This search looks among 12 crystals that contain titanium for a density of 9.19 g/cm³ within 0.20 g/cm³. Candidates are taken one by one, and each is calculated with PET-OMAD-S in UPET 0.3.1. We already have the mean atomic mass for each crystal, as follows.

```
candidate   structure  mean atomic mass (u)
Ti4Al3Mo           Cm                    46
Ti3W3Si4         Amm2                    81
Ti3WSi4          Pmm2                    55
TiWO4            Pmmm                    49
Ti2CdSi        P4/mmm                    59
TiMoN2            R3m                    43
K2TiBr2Cl4       Imm2                    48
Ti5Ta           P-62m                    70
Ti6Si2B         P-62m                    39
Ti3Ru4Si        Im-3m                    72
ZrTi2C3          Immm                    37
Ti2CdPb          Imma                   104
```

For crystals that contain titanium, earlier results suggest that the density is mostly higher where the mean atomic mass is higher. We use this as a guide.

1. Ti3WSi4 is the first candidate. Its result is 6.31 g/cm³.
2. This is too low, so we move to a crystal with a higher mean atomic mass: Ti3W3Si4, with 81 u. It gives 9.39 g/cm³.

The result is within the tolerance, so this is the crystal we were looking for.